The aim of this part of the work was to locate the biaxial strain in the (100) plane for which the minimum direct gap of SnO2 (I4_1/amd) equals 4.3 eV within a tolerance of 0.1 eV. The calculations were carried out with HSE06@PBE in GPAW. The structures entering the calculations were taken from an earlier relaxation with PBEsol. Since runs are possible only at -4.5, -3, -1.5 and 0 %, the answer is restricted to these values.

The first calculation, at 0 %, gives 3.7 eV. With the first run at the edge of the range giving too low a value, the search could continue in one direction only, and the run at -1.5 % then gave 3.9 eV. The straight line defined by the last two results crosses the target at approximately -4.5 %, so the next run was made at -4.5 %, the nearest available setting. It yields 4.3 eV. The result is thus within the tolerance, and the search concluded after three runs in total.